### Control of band gap in ZnP2O6 (Cc) by biaxial strain in the (001) plane

We determine the biaxial strain in the (001) plane at which the band gap of ZnP2O6 (Cc) reaches 4.806 eV to within 0.005 eV, using PBEsol calculations in VASP. Runs are available exclusively at -1, 0, +1 and +2 %, and no intermediate settings were examined.

Starting at -1 %, we obtain 4.865 eV. The starting setting lay at the end of the available range and produced a value that was too high. Only settings on one side are thus admissible, and 0 %, tested next, gives 4.838 eV. A linear estimate from the two latest runs gives approximately +1.2 %. Running at the nearest available setting, +1 %, yields 4.803 eV. This value meets the target within the tolerance, and no further calculations are required.